At which share of Hf replaced by V does the shear modulus of HfB2 (P6/mmm) come to 211.9 GPa, within 1.0 GPa? We answered this with PET-OMAD-S calculations in UPET. Only 0, 33.3, 66.7 and 100 % are available as settings for the runs.

A first calculation at 100 % yields 234.1 GPa.

Since the first run used an extreme setting and came out too high, the search could only continue in one direction. 66.7 % was next and gave 222.2 GPa.

A straight line through the last two runs reaches the target at about 38 %. The nearest available setting is 33.3 %, which gives 211.6 GPa.

This lies within the tolerance, which ends the search after three runs.